Which of 10 crystals of four elements has a density of states near the Fermi level of 0.377 states/eV per atom, within 0.020 states/eV per atom? The density of states near the Fermi level is calculated with LDA in GPAW 26.7.0, one candidate at a time. The crystal structures had been relaxed beforehand with a different method, rVV10. The table below gives the known mean atomic mass of every candidate.

| candidate | structure | mean atomic mass (u) |
|---|---|---|
| HfSi3Ge2C2 | P3m1 | 54 |
| TaMnTe2Se2 | P-6m2 | 108 |
| TiTaTe2Se2 | P-6m2 | 107 |
| Si4Ge2PbC3 | P3m1 | 50 |
| TaMoTe2S2 | P3m1 | 99 |
| ZnSiGe2O5 | P3m1 | 35 |
| InHgB2C2 | P-3m1 | 60 |
| NaHgB2C2 | P-3m1 | 45 |
| TaCoTe2Se2 | P-6m2 | 109 |
| TaReTeSe3 | P3m1 | 122 |

For crystals of four elements, previous results indicate that the density of states near the Fermi level is mostly higher where the mean atomic mass is higher. Candidates are chosen accordingly.

1. The search begins with TaReTeSe3. Its density of states near the Fermi level is calculated as 0.787 states/eV per atom.
2. Since the result is too high, InHgB2C2 is chosen next for its lower mean atomic mass of 60 u. The result is 0.335 states/eV per atom.
3. The value lies below the target. The next candidate has a higher mean atomic mass: TaMoTe2S2, at 99 u, which gives 0.583 states/eV per atom.

The search ends here without a match. On the results so far and the rule guiding the search, the sought crystal should have a mean atomic mass between 60 u and 99 u, but none of the untried candidates falls in that range. The nearest result was that of InHgB2C2, at 0.335 states/eV per atom.